I looked for a crystal among 10 crystals that contain sodium with a minimum direct gap of 5.035 eV within 0.200 eV, calculating one candidate at a time with PBE in FLEUR. The crystal structures had been relaxed with PBEsol before these calculations. Each candidate's mean atomic mass is known beforehand and listed here.

| candidate | mean atomic mass (u) |
|---|---|
| KNaI2 (R-3m) | 79.0 |
| Na2LiScF6 (Fm-3m) | 21.2 |
| Na3LiCl4 (P-43m) | 27.2 |
| NaNbSO2 (P4/mmm) | 36.0 |
| NaPN2 (I-42d) | 20.5 |
| NaRhO2 (R-3m) | 39.5 |
| NaPTeSe (R3m) | 65.1 |
| NaLaSn2O6 (I-42m) | 49.5 |
| NaSbSeO (R3m) | 59.9 |
| NaBiTeSe (P3m1) | 109.6 |

Earlier results for crystals that contain sodium show that those with a higher mean atomic mass mostly have a smaller minimum direct gap. I used this to choose the candidates.

1. The first candidate is NaLaSn2O6, with a minimum direct gap of 2.067 eV.
2. The result is below the target, so I took NaPN2, with a lower mean atomic mass of 20.5 u. It gives 4.889 eV.

So this crystal is the one that was wanted, and no further candidates need to be checked.